**Which biaxial strain in the (0001) plane brings the band gap of Si3SnC4 (P3m1) to a set value?**

We look for the biaxial strain in the (0001) plane that brings the band gap of Si3SnC4 (P3m1) to 1.107 eV, with a tolerance of 0.010 eV. Each run uses PBEsol in ABINIT 10.8.3. For this task, you pick your runs from 0, +1, +2 and +3 % and from nothing else.

At 0 %, the first calculation yields 0.963 eV. The first value is too low, and the setting behind it already lies at the edge of the range. The remaining candidates all lie on one side, and +1 % comes next. It yields 1.041 eV. A straight line through the two latest points meets the target at roughly +1.8 %. At +2 %, the nearest setting, the result is 1.107 eV. This lies within the tolerance, so the search stops.